## Crystals that contain nitrogen: a search by density

Which of 13 crystals that contain nitrogen has a density of 12.258 g/cm³, within 0.300 g/cm³? The density is calculated for one candidate at a time, with MACE-MPA-0 in MACE.

The mean atomic mass of each candidate is already known:

```
candidate     structure  mean atomic mass (u)
Hf2NbCr2MoN6       Amm2                    61
TaV2CN2            Amm2                    54
ZrTi2N3            C2/c                    38
Al2Ga2PN3          Pmm2                    33
KYMgN2            P-4m2                    36
ZrNb2N3            Immm                    53
Fe4N              Pm-3m                    47
Sc3AlN4           Pm-3m                    27
GaInN2             R-3m                    53
Y2Sc2InN5          C2/m                    45
Ta2N              P-31m                   125
Ga3InN4           P-6m2                    48
TaNb3N4            Pmm2                    64
```

Among crystals that contain nitrogen, earlier results link mean atomic mass and density. A higher mean atomic mass mostly means a higher density. We pick candidates on that basis. TaV2CN2 is calculated first. Its density is 9.235 g/cm³. The result is below the target. We pick a crystal with a higher mean atomic mass. This is TaNb3N4, at 64 u. It gives 9.856 g/cm³. This is too low, so we need a higher mean atomic mass. Ta2N has 125 u. Its result is 15.341 g/cm³. Step back over the results. The rule and the values so far bound the mean atomic mass from 64 u to 125 u. No untried candidate fits inside these bounds. Best value reached: 9.856 g/cm³, for TaNb3N4. Runs made in total: three runs.